### Tuning LaPd2 (P6/mmm) to a set volume per atom through the biaxial strain in the (0001) plane

The volume per atom of LaPd2 (P6/mmm) depends on the biaxial strain in the (0001) plane. Which biaxial strain in the (0001) plane gives 21.686 Å³, within 0.030 Å³? PBEsol calculations in GPAW are used to find out. Runs are available only at -2, -1, 0, +1 and +2 %.

Run 1 at 0 % gives 21.783 Å³. The value so far is too high. Since stretching a crystal usually gives it more volume, the next setting is −1 %. It gives 21.698 Å³. This is within the tolerance. The search ends.